Among 11 crystals that contain titanium, one with a formation energy of −0.8153 eV/atom within 0.1000 eV/atom is sought. Candidates are calculated one after another using r2SCAN in the unnamed code. The table below lists the volume per atom of each candidate, taken from earlier calculations.

| candidate | volume per atom (Å³) |
|---|---|
| Zr3TiS8 (Pmm2) | 24.3 |
| TiTaSi2 (P4/mmm) | 14.9 |
| HfTi3Si3Ge (Pm) | 15.6 |
| SrZrTiPbO6 (I-4) | 13.0 |
| TiVW2O8 (Cm) | 11.2 |
| K2TiWO6 (Amm2) | 12.5 |
| Ba2TiTaO6 (Fm-3m) | 13.3 |
| TiTa2NbO8 (C2/m) | 11.5 |
| TiMo2SnSe8 (C2/m) | 23.4 |
| ScTiSi (P4/nmm) | 18.1 |
| HfTi2MoO8 (Cmmm) | 11.2 |

Among crystals that contain titanium, a larger volume per atom has in earlier results mostly gone together with a higher formation energy, and the selection follows this relation. The first candidate is K2TiWO6, with a formation energy of −2.5962 eV/atom. This is too low, so a crystal with a larger volume per atom is taken next: ScTiSi, whose volume per atom is 18.1 Å³. It gives −0.7475 eV/atom. With its result inside the tolerance, this crystal is the one sought, and no further candidates are examined.